Crystals of two elements with a chosen elastic constant C44

The aim is to find, among 9 crystals of two elements, a crystal whose elastic constant C44 is 137.7 GPa, to within 5.0 GPa. Candidates are calculated one after the other using MACE-MPA-0 in MACE. Here are the candidates together with their mean nearest-neighbour distance, as found in earlier calculations.

| candidate | mean nearest-neighbour distance (Å) |
|---|---|
| Ge3Sb4 (P31c) | 2.715 |
| MoSi2 (I4/mmm) | 2.610 |
| Ti5Ru3 (P4/mmm) | 2.646 |
| NiBi2 (P31m) | 2.675 |
| PbO (rock salt) | 2.637 |
| ScCu (CsCl type) | 2.824 |
| NbO (Pm-3m) | 2.124 |
| NiRu7 (Im-3m) | 2.630 |
| VIr (P4/mmm) | 2.673 |

In earlier results for crystals of two elements, the ones with a larger mean nearest-neighbour distance mostly had a lower elastic constant C44. This serves as a guide for the search. A first calculation for MoSi2 yields an elastic constant C44 of 154.3 GPa. That is too high, so the next candidate has a larger mean nearest-neighbour distance: VIr, with 2.673 Å. It gives 111.5 GPa. Drawing a straight line through the two latest results, the target should lie near a mean nearest-neighbour distance of 2.634 Å. The closest remaining candidate is PbO (2.637 Å), which yields 26.9 GPa. This does not follow the rule of thumb: PbO moves away from the target. Other factors besides the mean nearest-neighbour distance play a part, so more candidates are tried. Since the result is below the target, a crystal with a smaller mean nearest-neighbour distance comes next. NiRu7, at 2.630 Å, gives 140.5 GPa. That is close enough to 137.7 GPa, which makes this the crystal the search was after.